Which of 8 films that contain gold has a maximum atomic spin moment of 2.803 μB, within 0.090 μB? Candidates are calculated one after another with PBEsol, run in VASP. A separate PBE relaxation preceded these calculations. Values of density of states near the Fermi level from earlier calculations are given for each candidate in the table below.

```
candidate,crystal structure,film,DOS within 0.2 eV of the Fermi level (states/eV per atom)
Ni2AuIr(110),Pmmm,4.3 Å,1.48
Fe2CuAuP2(001),–,"8 Å, P at the surface",1.23
Fe2CuAuSb2(001),–,"8 Å, Sb at the surface",1.17
Ni2Au(100),C2/m,19.6 Å,1.56
CrAu4(110),I4/m,13.8 Å,0.48
CoAu(110),P4/mmm,9.8 Å,1.48
Ni2Au5Pd3(11-20),–,"7 Å, Ni at the surface",0.94
Fe2CuAuBi2(001),–,"8 Å, Bi at the surface",1.12
```

Among films that contain gold, a higher density of states near the Fermi level has mostly gone with a smaller maximum atomic spin moment in earlier results. The choice is guided by this.

The first candidate is Ni2AuIr(110), with a maximum atomic spin moment of 0.809 μB. To bring the result up, Fe2CuAuBi2(001) is calculated next, with a lower density of states near the Fermi level of 1.12 states/eV per atom. It gives 2.721 μB. With this, a crystal matching the target of 2.803 μB is identified. The search ends here.